The question is at which share of Cd replaced by Mg the lattice parameter c of CdTe (wurtzite) equals 7.45 Å, to within 0.01 Å. It is answered by PBEsol calculations carried out in VASP. Runs are available only at the following settings: 0, 25, 50, 75 and 100 %.

The initial calculation at 25 % yields 7.50 Å.

Result too high. To establish the direction, the next run is at 0 %: 7.52 Å.

Direction wrong. Next run on the opposite side, at 75 %: 7.45 Å.

The result agrees with the target of 7.45 Å within the tolerance. The search is complete after three runs.